### A target elastic constant C33 among crystals of space group R3m

This section searches 11 crystals of space group R3m for an elastic constant C33 of 99.45 GPa, with a tolerance of 10.00 GPa. The calculations use MACE-MPA-0 in MACE and proceed candidate by candidate.

The table below lists the mean nearest-neighbour distance of each candidate, as known from earlier calculations.

```
candidate    mean nearest-neighbour distance (Å)
Hf4SeS7                                    2.562
Li4Au2SnPb                                 2.813
AlGa7P6N2                                  2.222
Co2NiCu                                    2.471
Si6Ge3SnC4                                 2.119
NbVCS                                      2.233
Co2Cu3AgSn2                                2.604
Zr2AuRhSn2                                 2.734
ZrHfAl4C5                                  2.093
ZrMoCN                                     2.216
AlBiSbAs                                   2.874
```

Among crystals of space group R3m, a larger mean nearest-neighbour distance has in earlier results mostly gone together with a lower elastic constant C33. The search draws on this tendency. A first calculation for Zr2AuRhSn2 gives an elastic constant C33 of 193.93 GPa. The result exceeds the target. We therefore turn to AlBiSbAs, whose mean nearest-neighbour distance of 2.874 Å is larger. Its value is 34.41 GPa. The last two results define a straight line. It reaches the target at a mean nearest-neighbour distance of roughly 2.817 Å, so Li4Au2SnPb, at 2.813 Å, is next. Its value is 92.94 GPa. The result falls within the tolerance around the target. This crystal is therefore the one looked for, found after three runs.